Finding a crystal with a target elastic constant C13 among crystals that contain oxygen

The task is to find which of 10 crystals that contain oxygen reaches an elastic constant C13 of 54.46 GPa ±4.00 GPa. Candidates are run one by one with MACE-MPA-0 in MACE.

Each candidate's formation energy, from earlier calculations:

\begin{tabular}{lr}
\hline
candidate & formation energy (eV/atom) \\
\hline
KLaGeO4 (P4/nmm) & -2.47 \\
Ce2AlBiO6 (P4/mmm) & -2.40 \\
MgSc2Si2O8 (P-3c1) & -3.16 \\
CaTeO4 (P6\_222) & -1.83 \\
LuScAl2O6 (P-3m1) & -3.44 \\
KGaO2 (R-3m) & -1.82 \\
TlCuC2O6 (R-3) & -1.19 \\
BaLi2MgAs2O8 (P-3) & -2.20 \\
RbLaRu2O6 (P4/mmm) & -1.81 \\
SrTi2GeO6 (P4/mmm) & -2.69 \\
\hline
\end{tabular}

Among crystals that contain oxygen, those with a higher formation energy have mostly had a lower elastic constant C13 in earlier results. That guides which candidate to try.

LuScAl2O6 goes first and gives an elastic constant C13 of 136.03 GPa. Above the target. A higher formation energy is tried with CaTeO4 (−1.83 eV/atom), which gives 29.24 GPa. Joining the last two results by a straight line, the target falls at a formation energy of about −2.21 eV/atom. Next is BaLi2MgAs2O8, at −2.20 eV/atom: 45.54 GPa. By a linear estimate the target needs a formation energy of about −2.40 eV/atom. I ran Ce2AlBiO6 (−2.40 eV/atom), the nearest remaining, and got 75.10 GPa. The search stops here with no candidate found. Both the data so far and the guiding rule point to a formation energy between −2.40 eV/atom and −2.20 eV/atom. No untried crystal has one in that range. The closest after four runs was the value for BaLi2MgAs2O8, 45.54 GPa.